To locate the strain along [110] under uniaxial stress that brings the volume per atom of B2TeS2 (I4_1md) to 16.890 Å³ (tolerance 0.020 Å³), we carried out a series of PBE calculations with ABINIT 10.8.3. Calculations are available only at the following settings: -3.6, -2.4, -1.2 and 0 %.

An initial calculation at 0 % yields 17.138 Å³.

Because stretching a crystal usually gives it more volume, a value that is too high indicates on which side the target lies. The next run was therefore made at -2.4 % and yielded 16.894 Å³. With the target of 16.890 Å³ reproduced within the tolerance, the search is complete.